Finding a crystal with a target bulk modulus among crystals that contain silver

To find a bulk modulus of 50.6 GPa, within 3.0 GPa, among 9 crystals that contain silver, I ran PET-OMat-S calculations in UPET for one candidate after another. For each candidate, the formation energy from earlier calculations is as follows.

```
candidate	structure	formation energy (eV/atom)
In2CuAgSe2S2	C2	-0.44
InNiAgPd	P3m1	0.03
Al2AgAsSe2	I-4m2	-0.55
InAgAu4Sn6	P3m1	-0.11
Ca2GaAgSe4	I-42m	-1.08
Ag2PtIr	P4/mmm	0.31
ZnFeNiAg	Pmm2	0.14
CuAgAs2Se2	Pmn2_1	-0.08
GaAg6Sn	P-6m2	-0.01
```

Earlier results for crystals that contain silver show that those with a higher formation energy mostly also have a higher bulk modulus, and this is used to guide the choice of candidates.

Starting with GaAg6Sn, the result is 73.8 GPa.

That is too high, so the next candidate should have a lower formation energy: InAgAu4Sn6, at -0.11 eV/atom. It gave 58.3 GPa.

The value is too high. Moving to a lower formation energy, the next candidate was In2CuAgSe2S2, with -0.44 eV/atom, and it gave 53.0 GPa.

This crystal is therefore the one that was sought.